To find a crystal among 8 crystals of space group P4mm that contain oxygen with an effective electron mass of 0.366 mₑ (within 0.007 mₑ), candidates were calculated one after another at the r2SCAN+rVV10 level using VASP 6.6.1. Prior to these calculations, all structures were relaxed with rev-vdW-DF2.

Earlier calculations provide the band gap for every candidate, as summarized below.

```
candidate	band gap (eV)
SrSnO2	1.26
MgGeSn4O6	0.80
MgSn3O4	1.30
MgPbO2	1.96
GeSnO2	0.87
CdPb3O4	1.60
MgSnO2	1.87
BaSnO2	0.97
```

In earlier results for crystals of space group P4mm that contain oxygen, crystals with a larger band gap mostly had a larger effective electron mass as well, which guides the selection here. The first candidate is CdPb3O4, with a calculated effective electron mass of 0.478 mₑ. As the result is too high, SrSnO2 was taken next because of its smaller band gap, 1.26 eV, and it gives 0.497 mₑ. For SrSnO2, the result moved away from the target rather than toward it, indicating that more than the band gap is at play. With the result above the target, we turned to MgGeSn4O6, whose band gap of 0.80 eV is smaller, and found 0.365 mₑ. The search therefore ends with this crystal, which is the one that was sought.